Which of 13 point defects in crystals that contain magnesium has a maximum gap near the Fermi level of 2.2 eV, to within 0.2 eV? To answer this, the maximum gap near the Fermi level is calculated for individual candidates in turn, using PBE in GPAW 26.7.0. The table below lists the change in volume per atom of each candidate, as known from earlier calculations.

```
candidate,crystal structure,defect,change in volume (%)
MgZn5S6,P3m1,"P-doped, cell of 36 atoms",0.47
MgZnGe2O6,R3,"In-doped, cell of 40 atoms",3.44
CaMgF4,P4/mmm,"Bi-doped, cell of 24 atoms",4.10
CaMgAsBr,Pmm2,"Te-doped, cell of 32 atoms",0.86
Mg3ZnO4,Pm-3m,"Ag-doped, cell of 32 atoms",2.29
MgCd2Te2S,Imm2,"10% Al, +2% biaxial strain in the (100) plane",-0.68
K2MgZnF6,Fm-3m,"Cs-doped, cell of 30 atoms",2.42
MgZnTe2,Cm,25% Ag,-1.04
MgZn2HgSe4,Pmm2,"S-doped, cell of 32 atoms",-0.89
Mg3ZnF8,Pmmm,"Al-doped, cell of 36 atoms",1.49
MgZnCdS3,P3m1,"In-doped, cell of 36 atoms",1.06
MgZn2CdS4,R3m,"Ga-doped, cell of 32 atoms",1.46
MgZnO2,P-4m2,"Cu-doped, cell of 32 atoms",-0.05
```

Within point defects in crystals that contain magnesium, earlier results show a larger maximum gap near the Fermi level for most of those with a larger change in volume per atom. This serves as a guide in choosing among the candidates.

The search begins with P-doped MgZn5S6. Its maximum gap near the Fermi level is calculated as 1.7 eV. To raise the result, the next crystal has a larger change in volume per atom: Te-doped CaMgAsBr, at 0.86 %. Its calculation gives 1.0 eV. The calculation for Te-doped CaMgAsBr runs against the rule of thumb, moving the result away from the target. Other influences besides the change in volume per atom must be present. The search continues. With the result too low, a candidate with a larger change in volume per atom is selected, namely Ag-doped Mg3ZnO4 at 2.29 %. It yields 1.4 eV. The result lies below the target, so In-doped MgZnGe2O6 is taken next because of its larger change in volume per atom of 3.44 %. It gives 2.3 eV. The search is therefore complete, with this crystal as the result after four runs.